For La2SO2 (P-3m1), a band gap of 3.45 eV is wanted, within 0.01 eV. The shear strain between [11-20] and [1-100] that gives it is found from LAK calculations in VASP. The crystal structures were relaxed beforehand with PBE. This is a different method. Only the settings 0, +2.25, +4.5 and +6.75 % are available for runs.

A first run at 0 % gives 3.56 eV.

Too high a value was returned by the first run. That run had been made at an extreme setting. For this reason the remaining candidates all lie on one side, and +4.5 % is taken next. The result is 3.48 eV.

A straight line through the last two runs reaches the target at about +6.2 %. The nearest available setting is +6.75 %. It gives 3.45 eV.

The tolerance is met, so no further runs are needed.

For reference, the runs are tabulated below in the sequence in which they were performed.

| strain (%) | band gap (eV) |
|---|---|
| 0 | 3.56 |
| 4.5 | 3.48 |
| 6.75 | 3.45 |